Pressure required for a target density in Ni3P2O8 (P2_1/c)

Ni3P2O8 (P2_1/c): the pressure is sought at which the density equals 4.707 g/cm³ within 0.020 g/cm³. Runs use PBEsol in VASP. The available settings are limited to 0, 3, 6 and 9 GPa.

At 0 GPa the result is 4.490 g/cm³.
Pressure raises the density. With the value too low, the next run uses 3 GPa and gives 4.607 g/cm³.
From a straight line through the two latest results, the target is expected near 5.6 GPa. At 6 GPa, the nearest setting available, the result is 4.715 g/cm³.
The result lies within tolerance. Total: three runs.

The table gives every run in chronological order.

| pressure (GPa) | density (g/cm³) |
|---|---|
| 0 | 4.490 |
| 3 | 4.607 |
| 6 | 4.715 |